Tuning the lattice parameter c of Si3Ge3N8 (Pm) by share of Si replaced by Sn

The target is a lattice parameter c of 8.17 Å for Si3Ge3N8 (Pm), with a tolerance of 0.04 Å. The setting varied is share of Si replaced by Sn, and each point is calculated with PET-OMAD-S in UPET. Runs are restricted to 0, 33.3, 66.7 and 100 %, with no intermediate settings possible.

Starting from 0 % gives 7.84 Å. At the end of the range, the first run fell short of the target. That leaves the settings on one side only. With 33.3 %, the result is 8.20 Å. With the result this close to 8.17 Å, within the tolerance, no further runs are needed. The search took two runs. Interpolation between the runs puts the exact value of 8.17 Å at about 30.5 %.